Among 16 crystals that contain magnesium, an effective hole mass of 0.90 mₑ, within 0.05 mₑ, is sought. Each candidate is calculated in turn with PBE+D3(BJ) in CP2K. Structures were relaxed beforehand with PBEsol.

Values of the band gap, taken from earlier calculations, are listed for all candidates.

| candidate | band gap (eV) |
|---|---|
| MgZnCdTe3 (P3m1) | 1.084 |
| MgZn3SeS3 (R3m) | 1.674 |
| Mg2Zn2Te3S (Pm) | 0.568 |
| Mg2ZnCdO4 (Pmm2) | 1.294 |
| MgZnCdS3 (P3m1) | 1.791 |
| Mg3CdH6F2 (Amm2) | 2.755 |
| MgZn4O5 (Cm) | 1.134 |
| Mg2As2O7 (C2/m) | 3.141 |
| MgZn3CdO5 (Cm) | 0.789 |
| Mg2Cd2HgSe5 (R3m) | 0.476 |
| MgAl2O4 (spinel) | 5.256 |
| MgZn2CdO4 (Cm) | 0.889 |
| Mg3CdH8 (Cmmm) | 2.161 |
| MgZn2TeSe2 (P3m1) | 0.845 |
| MgPb2SeS2 (Imm2) | 0.584 |
| MgZn3CdS5 (R3m) | 1.712 |

Among crystals that contain magnesium, those with a larger band gap have mostly had a larger effective hole mass in earlier results, and the search uses this.

Mg2Cd2HgSe5 is calculated first and gives 0.18 mₑ. The value falls short of the target, so the next candidate has a larger band gap. Mg3CdH8, at 2.161 eV, gives 0.64 mₑ. Drawing a straight line through the two most recent results points to a band gap of roughly 3.113 eV. Among the candidates left, Mg2As2O7 lies closest, at 3.141 eV, and its calculation returned 1.39 mₑ. Following a linear estimate, the target should lie at a band gap of about 2.501 eV. No remaining crystal is closer to this than Mg3CdH6F2, at 2.755 eV. Its result is 0.91 mₑ. The result is within the tolerance. This crystal is the one sought, found after four runs.